The question was at which biaxial strain in the (100) plane the band gap of AlAgS2 (I-42d) reaches 1.819 eV, to within 0.005 eV. I've tried to answer it with PBEsol calculations in GPAW. We can run at -2, -1, 0, +1 and +2 %, but not at anything in between or beyond those.

I started at 0 %, which gave 1.786 eV.

Too low, then, though from one point there's no telling which way to go. I therefore did a second run at +2 %, which came out at 1.738 eV.

A linear estimate from the last two points puts the target at roughly −1.4 %, so the next run was at −1 %, the closest available setting, giving 1.810 eV.

Since the value moved towards the target without reaching it, I carried on in the same direction to −2 %, which gave 1.833 eV.

None of the available settings gets within the tolerance. The target of 1.819 eV sits between the results for −2 % and −1 %, adjacent settings, and the better of them is −1 % with 1.810 eV. A linear interpolation suggests the target would be reached at about −1.4 %.